## Finding the biaxial strain in its plane at which AsP (single layer) reaches a target minimum direct gap

Target: a minimum direct gap of 0.605 eV for AsP (single layer), within 0.020 eV. Setting to vary: biaxial strain in its plane. Each value is calculated with PBE+D3 in Quantum ESPRESSO. Before these calculations, the structures had been relaxed with PBEsol. The setting is limited to a fixed set. It can take -1.5, -0.75, 0, +0.75 and +1.5 %, and nothing in between.

The first run is at 0 %. It gives 0.735 eV. That is above the target. A single run cannot tell the direction, so we also try -1.5 %. It gives 0.547 eV. Draw a straight line through the last two points. It hits the target near -1.04 %. The next run is at -0.75 % and gives 0.643 eV. The neighbours -1.5 % and -0.75 % enclose the target of 0.605 eV. Still, neither result is within the tolerance. The best available setting is -0.75 %, with 0.643 eV. A linear estimate places the target at roughly -1.05 %.